Goal: find the share of Mg replaced by Li at which the bulk modulus of Mg (hcp) equals 28.99 GPa to within 2.00 GPa. Method: PBEsol calculations in VASP. For this question, the set of allowed settings is fixed: 0, 12.5, 62.5, 87.5 and 100 %.

We start at 100 %. The result is 13.69 GPa. The result of the first run, made at the edge of the range of settings, was below the target. This leaves settings on one side only. Of these, 62.5 % is run next, with the result 22.86 GPa.

The result moved toward the target but did not reach it. So we go further, to 12.5 %, and get 35.00 GPa. The target of 28.99 GPa lies between the results of 12.5 % and 62.5 %. These two settings are neighbours, so there is nothing left to try between them, and neither result is within the tolerance. The closer result belongs to 12.5 %, at 35.00 GPa. By linear interpolation, the target would be reached at about 37 %.